We ask what strain along [0001] under uniaxial stress brings the mean nearest-neighbour distance of Hf4CN3 (R-3m) to 2.2531 Å, allowing a deviation of 0.0004 Å. The answer is sought through calculations with PBEsol in VASP 6.6.1. At our disposal are runs at the settings 0, +1, +2 and +3 % and at no others, and it is within this set that the answer has to be found.

A first calculation at +3 % yields 2.2592 Å. It is known that stretching a crystal usually moves its atoms apart. With the current value too high, this fixes the side on which the search must continue, and the run with +2 % returned 2.2561 Å. The last two runs, joined by a straight line, suggest that the target is reached at about +1.0 %. We therefore take +1 %, the nearest setting, and obtain 2.2532 Å. The value is within the tolerance, so the search stops at this point.